Target: a volume per atom of 24.264 Å³ for Mg2SeS (P-4m2), within 0.006 Å³. Setting: strain along [001] under uniaxial stress. Method: PBEsol in the unnamed code. Calculations are available only at -1.6, -0.8, 0, +0.8 and +1.6 %.

The first run, at +0.8 %, gives 24.330 Å³.

The current result is too high. It is known that stretching a crystal usually gives it more volume. The search therefore moves to −0.8 %, which gives 24.265 Å³.

The tolerance is met, and the search ends here.